This section searches 13 crystals of space group Pmm2 for a Debye temperature of 137.53 K, with a tolerance of 10.00 K. The calculations use MACE-MPA-0 in MACE 0.3.16 and proceed candidate by candidate. The mean nearest-neighbour distance of each candidate has been calculated before. The table that follows reports these results.

| candidate | mean nearest-neighbour distance (Å) |
|---|---|
| KLiTa2O6 | 2.036 |
| Ag2AuSn | 2.974 |
| Co3Ag3Sn2 | 2.652 |
| SrCaHf2O6 | 2.133 |
| AlPt2Mo | 2.717 |
| Al3B3AsP5 | 2.120 |
| Sr2ZrHfO6 | 2.189 |
| SrZr2PbO6 | 2.171 |
| BaCaHf2O6 | 2.169 |
| Hg4Te2SeS | 2.713 |
| ScCuSO | 2.117 |
| Hf3Si2Ge2SnO16 | 1.875 |
| CuAu2Pd3Sn2 | 2.837 |

Among crystals of space group Pmm2, a larger mean nearest-neighbour distance has in earlier results mostly gone together with a lower Debye temperature. The search draws on this tendency.

1. The first candidate is BaCaHf2O6. Its Debye temperature comes out as 430.61 K.
2. The result exceeds the target. We therefore turn to CuAu2Pd3Sn2, whose mean nearest-neighbour distance of 2.837 Å is larger. Its value is 168.15 K.
3. The last two results define a straight line. It reaches the target at a mean nearest-neighbour distance of roughly 2.915 Å, so Ag2AuSn, at 2.974 Å, is next. Its value is 143.46 K.

This lies within the tolerance. This crystal is the one that was sought.